The task is to find the pressure at which ZrSiO4 (I4_1/amd) has a volume per atom of 9.38 Å³, to within 0.08 Å³. The calculations use r2SCAN in the unnamed plane-wave code. The choice of settings is limited to -1, 0, 3, 4.2, 7, 9, 15, 18, 30, 50, 60 and 100 GPa.

Starting at 0 GPa gives 10.95 Å³. It is known that pressure lowers the volume per atom. The value so far is too high, so the next run uses 4.2 GPa, with a result of 10.75 Å³. A straight line through the last two runs reaches the target at about 33.0 GPa. The nearest available setting is 30 GPa, which gives 9.86 Å³. The last two runs define a line that meets the target near 43.9 GPa. Running at 50 GPa, the nearest setting, gives 9.37 Å³. This falls within the tolerance. The search is complete after four runs.